Which strain along [0001] under uniaxial stress gives GaAlN2 (P3m1) a volume per atom of 10.835 Å³, within 0.010 Å³? This is found by calculation, with LDA in SIESTA. Calculations are limited to -1, 0, +1 and +2 %.

At 0 %, the first calculation gives 10.698 Å³.

+1 % is tried next because the value so far is too low and stretching a crystal usually gives it more volume. The result is 10.764 Å³.

On a linear estimate the target lies at about +2.1 %. The nearest setting that can be used is +2 %. It gives 10.833 Å³.

This lies close enough to the target of 10.835 Å³, and the search stops after three runs.